**Tuning the density of Si2Ge2Sn (R3m) by pressure**

Calculations with PET-OMat-S in UPET are used to find the pressure at which Si2Ge2Sn (R3m) attains a density of 4.51 g/cm³, to within 0.02 g/cm³. Calculations are available only at the settings 0, 1, 2 and 4 GPa.

The search begins at 0 GPa, where the result is 4.30 g/cm³.

It is known that pressure raises the density. As the result so far is too low, the search moves to 1 GPa, where the value is 4.37 g/cm³.

Because the previous step fell short, the setting is advanced to 2 GPa. The result is 4.44 g/cm³.

The last step did not go far enough, so 4 GPa follows, with a result of 4.56 g/cm³.

The search ends without a setting that satisfies the tolerance. The results for 2 GPa and 4 GPa, adjacent among the available settings, bracket the target of 4.51 g/cm³ without falling within the tolerance of it. The closest result is 4.56 g/cm³, obtained with 4 GPa. A straight line between the two results meets the target near 3.2 GPa.

The runs described above are listed below in the order in which they were performed.

| pressure (GPa) | density (g/cm³) |
|---|---|
| 0 | 4.30 |
| 1 | 4.37 |
| 2 | 4.44 |
| 4 | 4.56 |